The search covers 8 crystals of space group I4/mcm. Target: a formation energy of -2.1518 eV/atom, within 0.1000 eV/atom. Each run is one SevenNet-0 calculation in SevenNet for one candidate. Here is the mean nearest-neighbour distance for each candidate, taken from earlier calculations.

<table>
<tr><th>candidate</th><th>mean nearest-neighbour distance (Å)</th></tr>
<tr><td>SrRuO3</td><td>2.12</td></tr>
<tr><td>KAgF3</td><td>2.38</td></tr>
<tr><td>SrTiO3</td><td>2.12</td></tr>
<tr><td>KTlF4</td><td>2.25</td></tr>
<tr><td>SrHfO3</td><td>2.20</td></tr>
<tr><td>SrZrO3</td><td>2.22</td></tr>
<tr><td>In2Co</td><td>2.71</td></tr>
<tr><td>In2Cu</td><td>2.82</td></tr>
</table>

Earlier results for crystals of space group I4/mcm give a useful rule. A larger mean nearest-neighbour distance mostly comes with a higher formation energy. So the mean nearest-neighbour distance guides the choice.

1. We start with SrHfO3. The result is -3.4254 eV/atom.
2. Too low. We move to a larger mean nearest-neighbour distance and pick KTlF4, whose mean nearest-neighbour distance is 2.25 Å. This gives -2.1647 eV/atom.

This is the crystal we wanted. It took two runs.